Calculations with AM05 (SIESTA) were run on one candidate after the other to find which of 12 crystals that contain zirconium has a density of 6.150 g/cm³, with a tolerance of 0.100 g/cm³. The mean atomic mass is already known for every candidate and is listed below.

| candidate | structure | mean atomic mass (u) |
|---|---|---|
| ZrHfSiB | P4/mmm | 77 |
| KCaZrNbO6 | F-43m | 36 |
| ZrHfTiSiSe8 | I-4 | 81 |
| ZrHf | WC type | 135 |
| ZrC | P6_3mc | 52 |
| Y2ZrHf2Ti3 | Fmm2 | 96 |
| Zr4CN3 | P2/m | 52 |
| Ba2ZrSnO6 | P4/mmm | 58 |
| Zr2SiGe3N8 | Cm | 39 |
| ZrO2 | P4_2/nmc | 41 |
| ZrCu | P4/nmm | 77 |
| MgZr2As3Cl | P4/mmm | 67 |

Among crystals that contain zirconium, a higher mean atomic mass has mostly gone with a higher density in earlier results, and the choice of candidates follows this trend.

1. For ZrHfSiB, the first candidate, the result is 7.789 g/cm³.
2. As the value is above the target, ZrO2 is chosen next for its lower mean atomic mass of 41 u, and it gives 6.103 g/cm³.

This crystal is therefore the one sought, and the search ends here.